In this exercise we look for the share of S replaced by Se at which PtS (P4_2/m) has a density of 11.13 g/cm³, within 0.02 g/cm³. The calculations are done with PET-OMat-S in UPET. The setting cannot be varied freely here, because results can be obtained at 0, 12.5, 50, 75 and 100 % and at no other values.

We begin at 100 % and obtain 11.20 g/cm³. With the first setting taken from one end of the range, the value it gives is too high, and so the search can only continue in one direction. Moving on to 50 %, we obtain 10.98 g/cm³. The straight line through the two latest runs meets the target at about 84 %. Taking the nearest available setting, 75 %, we find 11.13 g/cm³. This is within the tolerance of the target, so the search ends here.

For reference, every run from this exercise is collected in the following table in the order it was carried out.

| share replaced (%) | density (g/cm³) |
|---|---|
| 100 | 11.20 |
| 50 | 10.98 |
| 75 | 11.13 |